We want the pressure at which In2CdGeO6 (P-6m2) has a mean nearest-neighbour distance of 2.0077 Å, to within 0.0010 Å. To find it we run MACE-MPA-0 in MACE at several settings. Runs are possible only at 0, 2.5, 5, 7.5 and 10 GPa.

We start at 0 GPa and get 2.0149 Å. Our last value was too high, and since pressure usually brings the atoms closer together, we know where to look next. The run at 5 GPa gives 1.9995 Å. From the last two runs, a straight line predicts the target at roughly 2.3 GPa. The nearest setting on offer is 2.5 GPa. It yields 2.0070 Å. That is within the tolerance, so the search ends here.